**Pressure as a control on the lattice parameter a of TaCrAlC (P-3m1)**

At which pressure does the lattice parameter a of TaCrAlC (P-3m1) come to 2.95 Å, within 0.01 Å? We answer this with r2SCAN calculations in GPAW. Runs are available at 0, 5, 10, 15 and 20 GPa and at no other setting.

The first run, at 0 GPa, gives 2.98 Å. With the value too high, the study turns to the side that the physics favours, because pressure usually shortens the lattice parameters. It runs 5 GPa and obtains 2.95 Å. This falls inside the tolerance, and no further run is needed.